Among 12 crystals of space group P-6m2 that contain silver, which one has an elastic constant C33 equal to 212.8 GPa, to within 6.0 GPa? We answer this by calculating the elastic constant C33 of candidates in turn, using PET-OMat-S in UPET. The table below gives the formation energy of each candidate, taken from earlier calculations.

```
candidate	formation energy (eV/atom)
Sr2AgAuP2	-0.8419
CoCu2Ag	0.2088
LiLaAg	-0.1526
In3Ni6Cu2Ag	0.0914
In2Ag3Au3	-0.1151
In2AgAuPd2	-0.2636
TiGa2Ag	-0.1995
CdNi2Ag2Ge	0.0621
Sr2AgAuSb2	-0.8104
Sr2AgAuAs2	-0.8550
LaNiAg	-0.2231
Sr2AgPtAs2	-0.8842
```

For crystals of space group P-6m2 that contain silver, earlier results indicate that the elastic constant C33 is mostly higher where the formation energy is higher. We let this steer the search. For the first candidate, TiGa2Ag, we obtain an elastic constant C33 of 182.9 GPa. To bring the value up, we move to In2Ag3Au3, whose formation energy of -0.1151 eV/atom is higher. Its result is 127.0 GPa. Against expectation, In2Ag3Au3 moves us away from the target, so the formation energy alone cannot guide the choice. We go on. Since the value is too low, we choose In3Ni6Cu2Ag, with a higher formation energy of 0.0914 eV/atom, and obtain 210.4 GPa. The search is complete: In3Ni6Cu2Ag gives 210.4 GPa, found after three runs.